Memo: biaxial strain in the (111) plane needed to reach a target mean nearest-neighbour distance for SiC (zinc blende)

The task is to locate the biaxial strain in the (111) plane at which SiC (zinc blende) reaches a mean nearest-neighbour distance of 1.8749 Å, with a tolerance of 0.0004 Å. Calculations were done with CAM-B3LYP in VASP. Runs are available only at -0.5, 0, +0.5 and +1 %.

At 0 %, the starting point, the result is 1.8824 Å. Current result: too high. It is known that stretching a crystal usually moves its atoms apart. That points to −0.5 %, which gives 1.8751 Å. Since this is within tolerance, the search ends after two runs.